Screening crystals that contain cobalt for a given volume per atom

Which of 10 crystals that contain cobalt has a volume per atom of 11.56 Å³, within 0.30 Å³? The volume per atom is calculated for one candidate at a time, with PBEsol in the unnamed code.

The table below gives the known mean atomic mass of every candidate.

| candidate | structure | mean atomic mass (u) |
|---|---|---|
| Co5RhMo2 | Amm2 | 74 |
| SmCoPF | P4/nmm | 65 |
| CoAuSn2 | P-3m1 | 123 |
| AlIn3Co2Ni2 | I4mm | 76 |
| Ga2CoNi | P4/mmm | 64 |
| Al2CoCu | P4/mmm | 44 |
| Ba2CoCu2SeSO2 | Cmmm | 67 |
| CoCu2Ag | P3m1 | 73 |
| CoAg2GeSe4 | Pmn2_1 | 83 |
| Al2Co6C | P4/mmm | 47 |

Earlier results for crystals that contain cobalt show that those with a higher mean atomic mass mostly have a larger volume per atom. This trend guided the choice of candidates. The search begins with SmCoPF, which gives 14.69 Å³. This exceeds the target. Al2Co6C is chosen next, since its mean atomic mass of 47 u is lower. The result is 10.35 Å³. The value is too low. The search moves to a higher mean atomic mass. Ga2CoNi, with 64 u, gives 11.68 Å³. This is the crystal that was looked for. No further crystals were checked.